**On the biaxial strain in the (001) plane required for a given strain normal to the plane of CoPtIrRuSi8 (Pmm2)**

This section seeks the biaxial strain in the (001) plane that brings the strain normal to the plane of CoPtIrRuSi8 (Pmm2) to 4.5 % within 0.3 %, using a series of r2SCAN calculations in the unnamed plane-wave code. The set of settings at which calculations were possible is limited to -2.4, -1.2, +1.2 and +2.4 %.

At +2.4 %, the initial run yields −2.4 %. The value obtained so far is too low. Since a crystal that is stretched in a plane usually gets thinner across it, the next run uses +1.2 %, which gives −1.3 %. The last step moved the value in the right direction but not far enough, so the next calculation goes further, to −1.2 %. It gives 2.1 %. Drawing a straight line through the two most recent results suggests about −2.9 %. The run is therefore made at −2.4 %, the nearest available setting, and yields 4.4 %. This value meets the target of 4.5 % within the tolerance, so no further runs are required.

A summary of all runs, in the sequence in which they were made, is provided below.

| strain (%) | normal strain (%) |
|---|---|
| 2.4 | −2.4 |
| 1.2 | −1.3 |
| −1.2 | 2.1 |
| −2.4 | 4.4 |